## Pressure needed for a given lattice parameter c in TiSi2GeO8 (P-1)

We look for the pressure that brings the lattice parameter c of TiSi2GeO8 (P-1) to 5.114 Å, within 0.004 Å, using rigid-ion Morse calculations in LAMMPS 22 Jul 2025. Only the settings 0, 4, 8, 12 and 16 GPa are available for runs.

At 0 GPa the first run gives 5.205 Å. 8 GPa is chosen next, because the value is too high and pressure usually shortens the lattice parameters. It gives 5.158 Å. A linear estimate from the last two runs gives about 15.5 GPa. The next run uses the nearest setting, 16 GPa, and gives 5.117 Å. This lies within the tolerance of the target, so no further run is needed. Total: three runs.